**Selecting crystals that contain mercury by minimum direct gap**

The target is a minimum direct gap of 0.364 eV, within 0.070 eV, among 14 crystals that contain mercury. Each candidate is calculated in turn with HSEsol, using the unnamed plane-wave code. All structures were first relaxed with PBEsol. For every candidate the mean atomic mass is already available:

| candidate | mean atomic mass (u) |
|---|---|
| HgS (P6_3/mmc) | 116 |
| Cu6Hg3As4S12 (R3) | 67 |
| Cd4Hg2SeS5 (P3m1) | 91 |
| Hg2Pb2TeSe3 (Pm) | 148 |
| HgSO4 (Pmn2_1) | 49 |
| Zn5HgTe3Se3 (P3m1) | 96 |
| MgHgH3F (Amm2) | 41 |
| Mg3HgTeS3 (Cm) | 62 |
| MgHgO2 (P3m1) | 64 |
| AlGaHgSe4 (I-4) | 88 |
| Zn3Hg2S5 (R3m) | 76 |
| Zn3HgTeS3 (Cm) | 78 |
| Mg2Hg2TeSe3 (Pm) | 102 |
| Cd3HgTeS3 (Cm) | 95 |

Among crystals that contain mercury, a higher mean atomic mass has mostly gone with a smaller minimum direct gap in earlier results, and the search uses this to choose.

The first candidate is Zn3HgTeS3, with a minimum direct gap of 0.847 eV. Since the result exceeds the target, Cd3HgTeS3 follows, its mean atomic mass being higher at 95 u. The result is 0.864 eV. The result for Cd3HgTeS3 moved away from the target, against the rule of thumb, so the mean atomic mass is not all that counts. With the result too high, HgS is chosen for its higher mean atomic mass of 116 u. It returns 0.325 eV. This is the crystal the search was looking for, found after three runs.